# Screening crystals that contain tin by longitudinal speed of sound

Which of these 10 crystals that contain tin reaches a longitudinal speed of sound of 6.27 km/s? A miss of up to 0.10 km/s is allowed. We compute the longitudinal speed of sound of one candidate after another, using WC in SIESTA. Below is the mean nearest-neighbour distance for each candidate. These values come from earlier calculations.

```
candidate                  mean nearest-neighbour distance (Å)
MgSnN2 (R-3m)                                             2.25
GeSn (wurtzite)                                           2.66
CdSnSb2 (I-42d)                                           2.82
BaSnO3 (cubic perovskite)                                 2.25
Ti2SnPbO6 (I4mm)                                          1.99
SiSn3 (P-4m2)                                             2.69
LiPdSn2 (Heusler)                                         2.91
ZnCdSn2Sb4 (I-4)                                          2.73
SnO2 (rutile)                                             2.09
GeSn (P3m1)                                               2.65
```

We use a rule from earlier results for crystals that contain tin. A larger mean nearest-neighbour distance usually comes with a lower longitudinal speed of sound. This guides the choice.

Start with SnO2. The calculated longitudinal speed of sound is 6.49 km/s.

A larger mean nearest-neighbour distance should bring the value down. So we try BaSnO3, at 2.25 Å. The result is 6.27 km/s.

That matches 6.27 km/s. The search ends after two runs.